For TaB2 (P6/mmm), the share of Ta replaced by V that gives an entropy at 298 K of 14.3 J/(K·mol of atoms), within 0.3 J/(K·mol of atoms), is sought with PBEsol calculations in VASP 6.6.1. The search is limited to runs at 0, 33.3, 66.7 and 100 %.

Starting at 0 % gives 15.9 J/(K·mol of atoms). The first run used the extreme setting and gave a value that is too high, so only settings on one side remain. The next is 33.3 %, which gives 14.4 J/(K·mol of atoms). This is within tolerance of the target, 14.3 J/(K·mol of atoms), and the search ends after two runs.